Finding the biaxial strain in the (11-20) plane at which SiC (P6_3mc) reaches a given volume per atom

In this exercise we look for the biaxial strain in the (11-20) plane at which SiC (P6_3mc) has a volume per atom of 10.70 Å³, within 0.03 Å³. The calculations are done with PBEsol in VASP 6.6.1. Only the settings -1, 0, +1 and +2 % are open to calculation, so the search proceeds over this list alone.

At 0 %, the starting point, the result is 10.35 Å³. At this stage the value is too low. It is known that stretching a crystal usually gives it more volume, and so the setting +2 % should bring the value closer to the target. The run gives 10.70 Å³. The result is within the tolerance of the target, so we stop here, having made two runs.